Among 9 crystals that contain hafnium, one with a volume per atom of 10.5 Å³, to within 0.3 Å³, is sought. Each candidate is calculated in turn with LDA in Quantum ESPRESSO.

The candidates and their known mean atomic masses are:

| candidate | mean atomic mass (u) |
|---|---|
| ZrHfV2W2 (Pmma) | 123.2 |
| Hf3Pt (P6_3/mmc) | 182.6 |
| HfSiO4 (I4_1/amd) | 45.1 |
| Zr2HfTiN4 (Pmm2) | 58.1 |
| Zr3Hf3C2N2 (Pm) | 86.1 |
| ZrHf2N2 (R3m) | 95.2 |
| HfMnIrGe (F-43m) | 124.6 |
| ZrHfSe4 (P-3m1) | 97.6 |
| ZrHfSiGe (P4/mmm) | 92.6 |

For crystals that contain hafnium, earlier results link the mean atomic mass to the volume per atom: where the mean atomic mass is higher, the volume per atom is mostly larger. The choice of candidates follows this.

A first calculation for Hf3Pt yields 18.6 Å³. With the value too high, the next candidate is ZrHfSe4, with a lower mean atomic mass (97.6 u). It yields 23.4 Å³. Contrary to the rule, ZrHfSe4 leads away from the target. The mean atomic mass alone does not decide the outcome, and the search continues. Since the value is above the target, HfSiO4 is chosen for its lower mean atomic mass of 45.1 u. Its result is 10.5 Å³. This crystal satisfies the target, and no further candidates are needed.